Target: a minimum direct gap of 1.04 eV ± 0.02 eV for ZnGeP2 (I-42d), by adjusting the strain along [110] under uniaxial stress. Calculations: PBEsol, GPAW. Runs are only possible at the settings 0, +1, +2 and +3 %.

We start at 0 % and obtain 1.25 eV. +2 % is tried next and gives 1.05 eV. It was the only direction left, because the first run used an extreme setting and its value was too high. This meets the target of 1.04 eV within tolerance, and the search ends after two runs in total.